Target: a band gap of 5.0 eV ± 0.1 eV, sought among 10 crystals of space group Pm. Each candidate is a separate LAK calculation in VASP. The calculations use structures previously relaxed with a different method, r2SCAN.

For reference, the mean atomic mass of every candidate is given below.

<table>
<tr><th>candidate</th><th>mean atomic mass (u)</th></tr>
<tr><td>ZrTi3Si3Ge</td><td>49.0</td></tr>
<tr><td>HfSi2GeO8</td><td>36.3</td></tr>
<tr><td>Zr2TiWSi4</td><td>65.8</td></tr>
<tr><td>Si5GeN8</td><td>23.2</td></tr>
<tr><td>In3Ag3BiSb</td><td>124.9</td></tr>
<tr><td>ZnAl2GeN4</td><td>31.0</td></tr>
<tr><td>Ag2PdSn</td><td>110.2</td></tr>
<tr><td>TiSi2GeO8</td><td>25.4</td></tr>
<tr><td>Pd3PtSi2Ge2</td><td>89.5</td></tr>
<tr><td>ZrSi2GeO8</td><td>29.0</td></tr>
</table>

Earlier results for crystals of space group Pm show that those with a higher mean atomic mass mostly have a smaller band gap, and this guided the choice of candidates.

First candidate: TiSi2GeO8, 2.0 eV. To bring the value up, a candidate with a lower mean atomic mass is needed. Si5GeN8, whose mean atomic mass is 23.2 u, gives 5.0 eV. As this is close enough to the target of 5.0 eV, no further crystals were examined.